The basal-plane lattice thermal conductivity at 300 K of SnO2 (rutile) depends on the biaxial strain in the (001) plane, and the task is to find the setting at which it equals 22.8 W/(m K) within 1.0 W/(m K). All calculations use PET-OMAD-S in UPET. The calculations are possible at the settings -4.5, -3, -1.5 and 0 % and at no others.

The search begins at 0 %, where the result is 30.8 W/(m K). With the first run at an extreme setting and its value too high, all remaining choices lay on one side. Of these, -3 % was taken next. Its result was 27.4 W/(m K).

The change was in the right direction, though too small, and the setting is therefore taken further, to -4.5 %. The result is 20.2 W/(m K). The search ends without a setting that meets the target of 22.8 W/(m K). It lies between the results of -4.5 % and -3 %, two neighbouring settings, and neither is close enough. The nearer one is -4.5 %, which gives 20.2 W/(m K). Joining the two results by a straight line, one would expect to reach the target at about -4.0 %.